Adjustment of biaxial strain in the (001) plane to meet a basal-plane phonon-limited resistivity at 300 K specification for MoSi2 (I4/mmm)

This memo reports a search for the biaxial strain in the (001) plane at which MoSi2 (I4/mmm) has a basal-plane phonon-limited resistivity at 300 K of 14.66 μΩ cm, to within 0.30 μΩ cm. All runs use PBEsol in the unnamed code. Runs are available only at -2.4, -1.2, 0, +1.2 and +2.4 %.

First, at 0 %: 16.27 μΩ cm. That is too high, and one run does not show which way to go. A second run at +1.2 % gives 17.90 μΩ cm. Drawing a straight line through the last two results puts the target near −1.2 %. At −1.2 %, the nearest setting available, the result is 14.65 μΩ cm. The result meets the target (14.66 μΩ cm) within tolerance. Search complete.